### A search over the pressure for the minimum direct gap of TeSe5 (C2)

The aim of this search is to find the pressure at which the minimum direct gap of TeSe5 (C2) reaches 0.43 eV, within 0.03 eV. The question is answered with PBE calculations in CP2K. Runs can be carried out only at 0, 1.5, 3 and 4.5 GPa, so the answer has to be found among these settings.

As a starting point, a run at 0 GPa yields 0.79 eV. With the first run at an extreme setting and its value too high, all remaining choices lay on one side. Of these, 1.5 GPa was taken next. Its result was 0.49 eV. This moved towards the target without reaching it. Continuing in the same direction, a run at 3 GPa gives 0.34 eV. No available setting meets the target. The neighbouring settings 1.5 GPa and 3 GPa give results on either side of 0.43 eV, but both lie outside the tolerance. Of the two, 1.5 GPa comes closer, with 0.49 eV, and a linear interpolation between them places the target at about 2.1 GPa.